Target volume per atom of Ta2NbN3 (P-6): scan over biaxial strain in the (0001) plane

We searched for the biaxial strain in the (0001) plane that brought the volume per atom of Ta2NbN3 (P-6) to 11.295 Å³, within 0.030 Å³, using r2SCAN calculations in VASP. Runs were limited to -1.5, -0.75, 0, +0.75 and +1.5 %, and the answer was sought among these settings only.

We started at 0 %, which gave 11.444 Å³.

Because stretching a crystal usually gives it more volume, a value that was too high pointed towards -0.75 %. The run at -0.75 % gave 11.315 Å³.

This met the requirement, and no further runs were made.